To establish the thickness of a film with (100) faces that gives LiSiNO (Pca2_1) a band gap of 4.034 eV, within 0.007 eV, a series of r2SCAN calculations is run in the unnamed plane-wave code. Calculations are available only at 5.2, 7.9, 10.5 and 13.1 Å.

Initially, a run is made at 13.1 Å. It returns 4.178 eV. A value that is too high at the very edge of the range leaves only one direction open. Accordingly, 7.9 Å is tried next, with a result of 4.087 eV. The change was in the right direction, though insufficient. Continuing further, a run at 5.2 Å gives 4.033 eV. This satisfies the tolerance. The search therefore ends, having required three runs in total.